# Finding the biaxial strain in the (001) plane that gives TaNbN (Cm) a chosen volume per atom

My aim was to find the biaxial strain in the (001) plane for which the volume per atom of TaNbN (Cm) comes to 12.976 Å³ with an accuracy of 0.020 Å³. I did this with PBEsol in VASP. I could only run the calculations at -1.6, -0.8, 0, +0.8 and +1.6 %.

The first calculation was at 0 %, and the result was 13.146 Å³. The value so far was too high. Since stretching a crystal usually gives it more volume, I moved to -1.6 %, which gave 12.908 Å³. A straight line through the last two runs reaches the target at about -1.14 %. The nearest setting I could use was -0.8 %, and it gave 13.030 Å³. Neither -1.6 % nor -0.8 % gives a result within the tolerance of the target, although the target of 12.976 Å³ lies between their results and the two settings are neighbours. The best I could get was 13.030 Å³ with -0.8 %. A straight line between the two results reaches the target at roughly -1.15 %.